Calculations with LDA, performed in GPAW, are used to determine the biaxial strain in the (001) plane at which CdTe (zinc blende) attains a mean nearest-neighbour distance of 2.7773 Å, to within 0.0009 Å. The set of settings at which calculations were possible is limited to 0, +1, +2 and +3 %.

The starting point is 0 %, for which the calculation returns 2.7653 Å. At this stage the result is too low. It is known that stretching a crystal usually moves its atoms apart, and the search therefore moves to +1 %. This setting gives 2.7712 Å.

Drawing a straight line through the two most recent results suggests about +2.0 %. The run is therefore made at +2 %, the nearest available setting, and yields 2.7772 Å. This value meets the target of 2.7773 Å within the tolerance, so no further runs are required.